The aim is to identify, among 12 crystals of space group P3m1, one with a transverse speed of sound of 3.0 km/s (within 0.1 km/s), calculating candidates one after another with PET-OMAD-S in UPET 0.3.1. From earlier calculations, the volume per atom is already known for every candidate. These values are collected below.

| candidate | volume per atom (Å³) |
|---|---|
| In3Sb2As | 32.44 |
| Ga3BiSbP | 26.47 |
| Zr2NbCN2 | 11.59 |
| In3SbAsP | 29.25 |
| Zn3TeS2 | 22.00 |
| Hf5TaCN5 | 11.36 |
| Zn2Cd2TeS3 | 23.91 |
| Zn3CdS4 | 20.52 |
| AuPdSnSb | 21.23 |
| Zn3CdSeS3 | 21.25 |
| Al2BSb3 | 25.20 |
| SrAlGeH | 18.72 |

For crystals of space group P3m1, earlier results indicate that the transverse speed of sound is mostly lower where the volume per atom is larger. This relation was used to choose candidates.

Calculation starts with Al2BSb3, which gives 2.5 km/s. Below target. Next is AuPdSnSb, chosen for its smaller volume per atom (21.23 Å³), with the result 1.6 km/s. Contrary to the rule of thumb, the value for AuPdSnSb lies further from the target, which indicates that the volume per atom alone does not decide the outcome. Since the value falls short, a candidate with a smaller volume per atom comes next. That is Zr2NbCN2 (11.59 Å³), which gives 4.4 km/s. Joining the last two results by a straight line gives an estimated volume per atom of about 16.41 Å³, and SrAlGeH, with 18.72 Å³, is the closest candidate left. Its result is 3.0 km/s. Hence this crystal is the one being looked for, and no further candidates need to be examined.